For Si3N4 (P31c), we look for the biaxial strain in the (0001) plane giving a density of 3.140 g/cm³, accepting results within 0.005 g/cm³. The calculations use PBE in Quantum ESPRESSO. Calculations can be carried out only at -1, -0.5, 0, +0.5 and +1 %, so any answer is restricted to these settings.

We start at 0 %, which gives 3.115 g/cm³.

At this point the result is too low. It is known that stretching a crystal usually lowers its density, so the search moves to -0.5 %, obtaining 3.137 g/cm³. As this falls within the tolerance, the search is complete after two runs.